## Finding a target band gap among crystals that contain mercury

Among 17 crystals that contain mercury, one with a band gap of 0.73 eV (tolerance 0.10 eV) is wanted. Candidates are calculated singly with mBJ in VASP 6.6.1. Structure relaxation was done earlier, with PBEsol.

The table below lists the known mean atomic mass for every candidate.

```
candidate     structure  mean atomic mass (u)
Rb2HgO2          I4/mmm                    81
MgZn3Hg2Se6          Cm                    91
Zn3Hg3TeSe5        P31m                   110
Mg2HgO3           P-3m1                    50
HgS            wurtzite                   116
Cd3HgSe4          P-43m                   107
TiHgO3             R-3c                    59
Zn3Hg3Te4Se2         Cm                   122
ZnCdHgTe3            P1                   127
Hf2ZnHgO6           R32                    72
Lu2HgS4          spinel                    97
Mg3Zn2HgO6           C2                    42
CsHgSb         P6_3/mmc                   152
HgCdTe2             R3m                   142
ZnHg4Te5             P1                   151
HgPbS2             P3m1                   118
GaAgHg2O4          P2/m                    80
```

The choice of candidate follows a trend seen in earlier results for crystals that contain mercury: a higher mean atomic mass mostly comes with a smaller band gap.

The first candidate is Lu2HgS4, with a band gap of 1.55 eV. Too high. The next candidate, ZnCdHgTe3, has a higher mean atomic mass of 127 u and gives 1.33 eV. That is too high, so a crystal with a higher mean atomic mass comes next: HgCdTe2, with a mean atomic mass of 142 u. It gives 0.65 eV. This is the crystal the search was looking for.